A target surface energy among films that contain scandium

For a set of 12 films that contain scandium, the task is to find one with a surface energy of 2.6 J/m², within 0.1 J/m². Candidates are calculated one by one with PET-OMat-S in UPET.

Earlier calculations give the following values of mean nearest-neighbour distance for the candidates.

| candidate | crystal structure | film | mean nearest-neighbour distance (Å) |
|---|---|---|---|
| Sc2AlN3(001) | Immm | 13.7 Å | 2.104 |
| YScInN3(100) | C2/m | 14.7 Å | 2.216 |
| Sc4InN5(100) | C2/m | 13.8 Å | 2.144 |
| Sc2BiP(11-20) | P6_3/mmc | 3.8 Å | 2.656 |
| Sc2GeTe3Se(010) | Imm2 | 5.9 Å | 2.719 |
| YSc2N3(110) | I4/mmm | 4.6 Å | 2.167 |
| ScN(001) | rock salt | 4.5 Å | 2.134 |
| ScNbSi2(100) | Pmn2_1 | 7.4 Å | 2.533 |
| ScTaC2(11-20) | R-3m | 9.6 Å | 2.137 |
| Sc2GaN3(100) | Cmc2_1 | 16.1 Å | 2.016 |
| ScVC2(10-10) | R-3m | 5.3 Å | 1.906 |
| ScGe(001) | Cmcm | 16.8 Å | 2.688 |

Among films that contain scandium, a larger mean nearest-neighbour distance has mostly come with a lower surface energy in earlier results. The search used this to decide which candidate to try.

Starting with ScGe(001), the calculated surface energy is 1.2 J/m². This is too low, so a crystal with a smaller mean nearest-neighbour distance is next: YScInN3(100), whose mean nearest-neighbour distance is 2.216 Å. It gives 2.1 J/m². A straight line through the last two results suggests a mean nearest-neighbour distance near 1.954 Å. Of those remaining, ScVC2(10-10) (1.906 Å) is closest, and it gives 2.6 J/m². This crystal meets the target within the tolerance, which ended the search after three runs.